We want to find the share of Bi replaced by Sb that brings the lattice parameter a of CdSnBi2 (I-42d) to 6.6248 Å, within 0.0070 Å. The lattice parameter a is calculated with r2SCAN, using VASP. Calculations can be run only at the following settings: 0, 25, 50, 75 and 100 %.

At 25 %, the first calculation gives 6.7088 Å. The result is too high. To see which way to move, a second run is made at 50 %, giving 6.6476 Å.

The value approached the target without reaching it, so the next run moves on to 100 %. It gives 6.5672 Å. A straight line through the last two runs reaches the target at about 64 %. The nearest available setting is 75 %, which gives 6.6106 Å. The search ends without a setting inside the tolerance. Settings 50 % and 75 % are neighbours, and their results bracket 6.6248 Å without either falling within range. Of the two, 75 % comes closest with 6.6106 Å. Interpolating linearly between them puts the target at about 65 %.

The table below lists every run described above, in the order in which they were carried out.

```
share replaced (%)   a (Å)
25                  6.7088
50                  6.6476
100                 6.5672
75                  6.6106
```